At which biaxial strain in the (0001) plane does the density of Al2PN (R3m) reach 2.749 g/cm³, within 0.008 g/cm³? We answer this with PBE+D3(BJ) calculations in GPAW. The calculations cover only the settings -2, -1, 0, +1 and +2 %.

We start the search at -2 %, which gives 2.835 g/cm³.

The value so far is too high. Since stretching a crystal usually lowers its density, the next run moves to 0 %, which gives 2.751 g/cm³.

This lies within the tolerance, and the search ends after two runs.